Using PBEsol in VASP, the pressure was adjusted from run to run to bring the lattice parameter c of Al2Ga2B3As7 (I-4m2) to 37.76 Å, within 0.05 Å. The available settings are limited to 0, 2.5, 5 and 10 GPa.

At 0 GPa, the starting point, the result is 38.05 Å. The current value is too high, and pressure usually shortens the lattice parameters. The search therefore continued with 5 GPa, which produced 37.54 Å.

A straight line through the last two runs reaches the target at about 2.8 GPa. The nearest available setting is 2.5 GPa, which gives 37.78 Å. This meets the target within the tolerance, and the search finished after three runs.